### Matching a desired longitudinal speed of sound within crystals that contain nickel

A longitudinal speed of sound of 6.57 km/s, within 0.10 km/s, was sought among 10 crystals that contain nickel by calculating one candidate at a time with PET-OMat-S in UPET 0.3.1. The following table gives the known mean atomic mass of every candidate.

```
candidate    structure  mean atomic mass (u)
Fe2Ni3Pt3         P4mm                109.13
Cs4Ni3HgF12       R-3m                 56.81
NiPt2Re         P4/mmm                158.77
CoNi2B3           Cmcm                 34.79
Al2Ni3Pt3         Fmmm                101.91
NiCuRu            I4mm                 74.44
Ni3PdSi4            Pm                 49.35
Ni4CuAgSn2      P4/mmm                 80.45
TiNiSi           P-62m                 44.88
Co3NiSi3Ge          R3                 49.05
```

Among crystals that contain nickel, a higher mean atomic mass has been found in earlier results to go mostly with a lower longitudinal speed of sound, and the choice of candidates was guided accordingly.

For Ni3PdSi4, the first candidate, the calculation gave 6.14 km/s. A crystal with a lower mean atomic mass was needed after this low value, and CoNi2B3, at 34.79 u, was calculated, giving 7.63 km/s. A straight line through the last two results places the target at a mean atomic mass of about 45.15 u. Of the remaining candidates, TiNiSi comes nearest (44.88 u), and it gave 7.06 km/s. A crystal with a higher mean atomic mass was needed after this high value, and Co3NiSi3Ge, at 49.05 u, was calculated, giving 6.58 km/s. Since the result corresponds to the target of 6.57 km/s, this crystal was taken as the one sought.